Using optB88-vdW in CP2K, we calculated the mean nearest-neighbour distance of one candidate at a time, looking among 12 crystals that contain indium for a value of 2.67 Å within 0.04 Å.

The mean atomic mass of each candidate was already known and was listed in the table below.

| candidate | structure | mean atomic mass (u) |
|---|---|---|
| Al3GaIn2Sb6 | Cm | 92.57 |
| InAgNF | P3m1 | 63.92 |
| Al3In2As3P2 | R3m | 59.73 |
| Al3GaIn2Sb5As | Cm | 88.67 |
| Al2GaInSe6 | R3 | 71.23 |
| AlInB2N4 | P3m1 | 27.43 |
| GaInSe2 | R3m | 85.62 |
| In2PN | P3m1 | 68.66 |
| InBN2 | P3m1 | 38.41 |
| AlIn2AsP2 | Cm | 65.58 |
| Lu3InC | Pm-3m | 130.35 |
| In2TeS | Ima2 | 97.32 |

Earlier data on crystals that contain indium showed a higher mean atomic mass mostly paired with a larger mean nearest-neighbour distance. The next candidate was chosen with this in mind.

The first candidate was GaInSe2, whose mean nearest-neighbour distance came out as 2.61 Å. The last value fell short of the target, so Al3GaIn2Sb5As, with its higher mean atomic mass of 88.67 u, was calculated next, giving 2.66 Å. This crystal met the target within the tolerance, and the search ended after two runs.